Task: find the pressure at which the band gap of WMoTe4 (P-6m2) reaches 0.643 eV, within 0.009 eV. Each run calculates the band gap with LDA in GPAW with local orbitals. Before these calculations, each structure was relaxed with rev-vdW-DF2. Each run must use one of the following settings: 0, 1, 2 and 4 GPa.

Run 1 at 0 GPa: 0.738 eV. Result of the first run, at the edge of the range: too high. The search therefore moves to the only side left and runs 1 GPa, obtaining 0.683 eV. Drawing a straight line through the last two runs puts the target at about 1.7 GPa. The run at 2 GPa, nearest to it, gives 0.639 eV. This meets the target 0.643 eV within the tolerance. The search ends here, after three runs.

For reference, the runs described above are listed below in the order they were carried out.

| pressure (GPa) | band gap (eV) |
|---|---|
| 0 | 0.738 |
| 1 | 0.683 |
| 2 | 0.639 |